# Matching a wanted degree of spin polarisation near the Fermi level within crystals of the Cu3Au type

Which of 8 crystals of the Cu3Au type has a degree of spin polarisation near the Fermi level of 28.48 %, within 2.00 %? The degree of spin polarisation near the Fermi level is calculated with optB88-vdW in VASP, one candidate at a time.

Known mean atomic mass of the candidates:

```
candidate	mean atomic mass (u)
FeNi3	57.98
Co3W	90.16
ZnNi3	60.36
FeCu3	61.62
FeIr3	158.13
TiCu3	59.63
Fe3As	60.61
FeCo3	58.16
```

For crystals of the Cu3Au type, earlier results link a higher mean atomic mass mostly to a lower degree of spin polarisation near the Fermi level. The search uses this to choose candidates.

For TiCu3, the first candidate, the degree of spin polarisation near the Fermi level is 32.83 %.

Since the value is too high, the search moves to a higher mean atomic mass: FeCu3 (61.62 u), giving 85.56 %.

With FeCu3, the result moves away from the target despite its mean atomic mass. The search proceeds. To bring the value down, FeIr3 with a higher mean atomic mass (158.13 u) is calculated next: 29.74 %.

The value falls inside the tolerance, so the search stops with this crystal.